# Effect of share of S replaced by Te on the lattice parameter c of ZnS (wurtzite)

Target: a lattice parameter c of 6.430 Å for ZnS (wurtzite), within 0.010 Å. Setting varied: share of S replaced by Te. Method: PBEsol in the unnamed code. For this question, the choice is limited to 0, 5.56, 12.5 and 25 %, since those are the only settings at which runs are possible.

We start at 12.5 %. This gives 6.313 Å.

The value is below the target. With only one point we cannot tell the direction, so we try 0 %, which gives 6.208 Å.

Fitting a straight line to the last two runs gives about 26.4 %. The nearest available setting, 25 %, yields 6.427 Å.

That result is close enough to the target, and the search ends.